### Searching crystals that contain antimony for a wanted minimum direct gap

Here the search runs over crystals, not settings: 9 crystals that contain antimony, each calculated in turn with LDA in CP2K, until one has a minimum direct gap of 0.51 eV within 0.03 eV. The structures themselves were relaxed with PBE+D3(BJ), not with the method used for the values. Each candidate's mean atomic mass is already available:

\begin{tabular}{lrr}
\hline
candidate & structure & mean atomic mass (u) \\
\hline
Sb4Te4SeS & Cm & 111 \\
Sb2Te3 & Pnma & 125 \\
Bi2Sb2Te3S3 & Cm & 114 \\
AlSbTeSe2 & R3m & 87 \\
AgSbH4O4 & P2/m & 30 \\
SbSI & Pnma & 94 \\
BiSbTe2S & R3m & 124 \\
InSbTeSe2 & R3m & 104 \\
Sb2S3 & Pnma & 68 \\
\hline
\end{tabular}

Earlier results for crystals that contain antimony show that those with a higher mean atomic mass mostly have a smaller minimum direct gap. We use this to guide the choice.

First comes SbSI: 1.51 eV. Too high. We pick a crystal with a higher mean atomic mass, Sb2Te3 (125 u), and get 0.36 eV. Fitting a straight line to the last two points suggests a mean atomic mass of about 121 u. The candidate closest to that is BiSbTe2S (124 u): 0.53 eV. So this is the crystal we wanted, found after three runs.